### Which of the crystals of space group Pmmm has the wanted Fermi velocity

Task: among 12 crystals of space group Pmmm, find one with a Fermi velocity of 4.041 ×10⁵ m/s, within 0.090 ×10⁵ m/s. The Fermi velocity is calculated one candidate at a time with LDA in Quantum ESPRESSO 7.5. The volume per atom of every candidate is known from earlier calculations and listed below.

```
candidate,volume per atom (Å³)
HfVSi2,14.30
MnNiPdPt,12.80
ZrNbSi2,16.14
Fe2NiPt,11.76
TiVSi2,12.98
TiTaAl2,15.59
VWSi2,13.12
TaVSi2,13.71
MnCoNi2,10.13
TiTaGe2,15.42
ZrHfSi2,16.80
HfTaSi2,15.82
```

Earlier results for crystals of space group Pmmm show that a larger volume per atom mostly goes with a higher Fermi velocity. This guides the choice.

1. First up: HfVSi2. Result: 3.946 ×10⁵ m/s.
2. The last result is below the target, so the search moves to a larger volume per atom. TiTaGe2, with 15.42 Å³, gives 4.030 ×10⁵ m/s.

Done in two runs: this crystal is the one that was looked for.